### Adjusting thickness of a film with (11-20) faces to reach a set work function for SrPdP (P6_3/mmc)

Objective: a work function of 3.603 eV ± 0.020 eV for SrPdP (P6_3/mmc), reached by adjusting the thickness of a film with (11-20) faces. Method: PBEsol, run in the unnamed code. The search is confined to 4.1, 6.1, 8.2 and 10.2 Å, since runs are possible at these settings only.

Run 1 at 4.1 Å: 3.232 eV. With 6.1 Å, the next run gives 3.357 eV. This follows from the first run, which used the outermost setting and returned a value that was too low, so only one side of the range was left to search.

The last step went the right way but not far enough. The next run, at 10.2 Å, gives 3.664 eV. Since the target falls between the values at 6.1 Å and 10.2 Å, 8.2 Å is run next. Result: 3.593 eV. The search ends here, since the result is close enough to the target. Total: four runs.